What biaxial strain in the (110) plane gives Pt (fcc) the volume per atom we want?

We want the biaxial strain in the (110) plane at which Pt (fcc) has a volume per atom of 15.185 Å³, to within 0.010 Å³, and we find it with WC calculations in Quantum ESPRESSO. Runs are possible at -0.5, 0, +0.5 and +1 %, and at no other settings.

A first calculation at 0 % yields 15.152 Å³. With the current value too low, we can use a simple physical fact. Stretching a crystal usually gives it more volume. Following this, the search moves to +1 % and obtains 15.290 Å³. The target lies between the results at 0 % and +1 %, so the next run is at +0.5 %, in between. It gives 15.216 Å³. No setting hits the target. The target of 15.185 Å³ lies between the results for 0 % and +0.5 %, two neighbouring settings, yet neither comes within the tolerance. The closest is +0.5 %, at 15.216 Å³. A straight line between the two results would reach the target at about +0.26 %.